### Dependence of the minimum direct gap of Ba2SrTi3O9 (Pmm2) on strain along [010] under uniaxial stress

Calculations with VASP at the PBE0 level are used to find the strain along [010] under uniaxial stress at which Ba2SrTi3O9 (Pmm2) has a minimum direct gap of 4.55 eV ± 0.01 eV. Input structures: relaxed with PBE. Runs exist for -1, 0, +1 and +2 % only. Other settings are not covered.

The first run, at +2 %, gives 4.44 eV. +1 % is run second. The first run used an extreme setting and gave too low a value, which leaves only settings on one side. The value for +1 % is 4.50 eV. A linear estimate based on the last two runs gives +0.2 %. The closest available setting is 0 %. It yields 4.55 eV. That lies within the tolerance, so no further runs are made.